Which of 14 crystals that contain selenium has a band gap of 4.3 eV, within 0.1 eV? The band gap is calculated with PBEsol0 in VASP, one candidate at a time. A relaxation with r2SCAN preceded these calculations and provided the crystal structures. The following table gives the known mean atomic mass of each candidate.

\begin{tabular}{lr}
\hline
candidate & mean atomic mass (u) \\
\hline
Mg5TeSe4 (I-4m2) & 56.5 \\
TlBiSe2 (R-3m) & 142.8 \\
Be4Se3S (P-43m) & 38.1 \\
Zn5TeSe4 (I-4m2) & 77.0 \\
Hg4Se3S (P-43m) & 133.9 \\
CdPbTeSe (R3m) & 131.5 \\
MgAg2GeSe4 (I-42m) & 78.6 \\
TiGeSn2Se4S4 (C2) & 66.8 \\
CdHgTeSe (R3m) & 129.9 \\
Ge3TeSe2 (C2/c) & 83.9 \\
Mg4Se3S (P-43m) & 45.8 \\
Cd5TeSe4 (I-4m2) & 100.6 \\
Mg2TeSe (P4/mmm) & 63.8 \\
InAgSe2 (I-42d) & 95.2 \\
\hline
\end{tabular}

Since earlier results for crystals that contain selenium show the band gap mostly falling as the mean atomic mass rises, we choose candidates with this in mind.

1. A calculation for Ge3TeSe2 comes first and yields 1.0 eV.
2. This is too low, so we turn to a crystal with a lower mean atomic mass: Mg4Se3S, with 45.8 u. It gives 4.3 eV.

The result fits the target of 4.3 eV, so this is the crystal we wanted. In all, the search took two runs.